The question was what strain along [100] under uniaxial stress brings the volume per atom of Ti4CN (I-4m2) to 12.683 Å³, give or take 0.010 Å³. I searched for the answer with PBEsol in VASP. Any run I do has to be at one of -2, -1, 0, +1 and +2 %, as no other settings are possible.

My first run, at -1 %, gave 12.614 Å³. The last result was too low, and since stretching a crystal usually gives it more volume, 0 % was the sensible next setting. That run gave 12.688 Å³. Close enough to the target, so I stopped here.